The aim is to find, among 11 crystals that contain tin, one with a net spin moment per atom of 1.25 μB within 0.05 μB. Candidates are calculated one by one using PBEsol in VASP. The mean nearest-neighbour distance of each candidate is known from earlier calculations and is listed below.

| candidate | structure | mean nearest-neighbour distance (Å) |
|---|---|---|
| Mn3Sn | I4/mmm | 2.6586 |
| Ti2Ta3Sn2C3 | P3m1 | 2.2167 |
| MnAgPtSn | F-43m | 2.7835 |
| La2NiSnO6 | P4/mmm | 2.0999 |
| Fe6SiGeSn | P-6 | 2.3808 |
| VRh2Sn | Heusler | 2.6958 |
| Co3Sn2IN | R3m | 2.1124 |
| Co2NiSn | F-43m | 2.5355 |
| HoAuSn | half-Heusler | 2.8879 |
| Nb2VSnO8 | Imm2 | 1.9920 |
| Cu2SiSnO6 | R3 | 1.8768 |

Among crystals that contain tin, a larger mean nearest-neighbour distance has mostly gone with a larger net spin moment per atom in earlier results. The search uses this to decide which candidate to try.

1. For the first candidate, Ti2Ta3Sn2C3, the result is 0.09 μB.
2. Too low. The next choice is HoAuSn, whose mean nearest-neighbour distance of 2.8879 Å is larger, and it yields 1.23 μB.

As this falls within the tolerance, the search ends with this crystal after two runs.